### Finding the volume per atom that gives Ru (diamond) a chosen pressure

The aim is to find the volume per atom for which Ru (diamond) has a pressure of −5 GPa, with a tolerance of 2 GPa. Each run is a calculation with BLYP in the unnamed plane-wave code. Calculations are available only at the following settings: 18.685, 21.233, 22.082 and 23.781 Å³.

Starting at 18.685 Å³, we obtain 25 GPa.

At this point the result is too high. It is known that a smaller volume means a higher pressure. The search therefore continues with 22.082 Å³, and the value becomes −5 GPa.

This meets the target within the tolerance. In total the search took two runs.